The aim of this search is to find which of 11 crystals of four elements has a minimum direct gap of 5.408 eV, within 0.200 eV. The minimum direct gap is calculated for one candidate at a time with HSE06 in the unnamed code. The table below records the volume per atom of the candidates, taken from earlier calculations.

| candidate | volume per atom (Å³) |
|---|---|
| Al3CuP2Te2 (P-4m2) | 23.80 |
| Ca3MgC4N8 (R-3m) | 13.60 |
| Mg2CdSeS2 (Cmc2_1) | 24.68 |
| Al2Ag2SeS3 (C2) | 22.19 |
| LaGa2Ag3O6 (C2/m) | 14.04 |
| SrCuSeF (P4/nmm) | 18.42 |
| SrBiAsO6 (P312) | 14.14 |
| ZnInAsSe (R3m) | 26.06 |
| Ba2LaTaO6 (R-3) | 16.10 |
| MgAg2GeSe4 (I-4) | 26.07 |
| Al4HgAs4Se (R3m) | 23.97 |

For crystals of four elements, a larger volume per atom has mostly been accompanied by a smaller minimum direct gap in earlier results. This relation is used to direct the search. The search started from MgAg2GeSe4, for which the calculated minimum direct gap is 1.597 eV. As the value is too low, the search moved to a smaller volume per atom, taking Ca3MgC4N8 (13.60 Å³). The outcome was 5.246 eV. This identifies the crystal sought, and no further candidates need to be examined.